At which thickness of a film with (001) faces does the minimum direct gap of CaO (rock salt) come to 2.599 eV, within 0.020 eV? This was determined from PBE calculations in Quantum ESPRESSO. Only the settings 4.8, 9.7, 14.5 and 19.4 Å are accessible in the present set of runs.

Starting from 19.4 Å, we obtain 2.959 eV. 14.5 Å was tried next, because the first run, made at the end of the range of settings, gave a value that was too high and left candidates on one side only. It gave 2.940 eV. Because the previous step did not go far enough, the next run was at 9.7 Å. It gives 2.875 eV. Moving further in the same direction, to 4.8 Å, yields 2.593 eV. This lies within the tolerance, and the search for 2.599 eV ended after four runs.

For completeness, the table below gives every run described above in chronological order.

```
thickness (Å),minimum direct gap (eV)
19.4,2.959
14.5,2.940
9.7,2.875
4.8,2.593
```